**Screening crystals that contain silver for a wanted mean nearest-neighbour distance**

The aim is to find which of 14 crystals that contain silver has a mean nearest-neighbour distance of 1.8683 Å, within 0.0300 Å. The mean nearest-neighbour distance is calculated for one candidate at a time with r2SCAN in VASP. For every candidate, the mean atomic mass is known beforehand, as shown below.

| candidate | structure | mean atomic mass (u) |
|---|---|---|
| LiAgBi2O6 | R3 | 62.9 |
| Ag2PdH4 | I4/mmm | 46.6 |
| CdAg2SnTe2Se2 | Ama2 | 107.5 |
| LuAgSe2 | P2_12_12_1 | 110.2 |
| InAg | P4mm | 111.3 |
| SrAg4CS | P-6m2 | 80.5 |
| ScGaAg2S4 | I-42m | 57.3 |
| GaInAg2S4 | I-4 | 66.1 |
| In3Ni6CuAg2 | P-6m2 | 81.3 |
| Ag2AuSn3 | P6_3/mmc | 128.1 |
| GaCd2AgSe4 | I-42m | 89.8 |
| AgHgPS3 | Cc | 72.6 |
| Ni3Ag3Sn2 | Pm | 92.1 |
| LiAg3 | Cu3Au type | 82.6 |

The next candidate was chosen using a trend from earlier results for crystals that contain silver: a higher mean atomic mass mostly goes with a larger mean nearest-neighbour distance.

The first candidate is GaCd2AgSe4, and its mean nearest-neighbour distance comes out as 2.5093 Å.

Since the value is too high, the next candidate is Ag2PdH4, with a lower mean atomic mass of 46.6 u. Its result is 1.8500 Å.

The result matches the target of 1.8683 Å within the tolerance, so this crystal is the one sought.